# The phonon-limited hole mobility at 300 K normal to the strained plane of Si (diamond) as a function of biaxial strain in the (001) plane, and where it hits the target

Target: a phonon-limited hole mobility at 300 K normal to the strained plane of 1342.0 cm²/(V s) for Si (diamond), with a tolerance of 10.0 cm²/(V s). The setting to vary is the biaxial strain in the (001) plane, and the calculations use PBEsol in Quantum ESPRESSO. The mobility also draws on other calculations: HSE06 bands from VASP, and GGA electron–phonon couplings from Quantum ESPRESSO. Only the settings -2.4, -1.6, -0.8 and 0 % are available, so the search is limited to these values.

The first run, at 0 %, gives 552.7 cm²/(V s). The value from the first run, made at the extreme setting, is too low. With only one direction left, we take −0.8 % next. The result is 986.5 cm²/(V s).

A straight line through the last two runs reaches the target at about −1.46 %. The nearest available setting is −1.6 %, which gives 1302.8 cm²/(V s). We keep going in the same direction, to −2.4 %, since the last step did not go far enough. The result is 1339.7 cm²/(V s). This is within the tolerance, so the search ends here.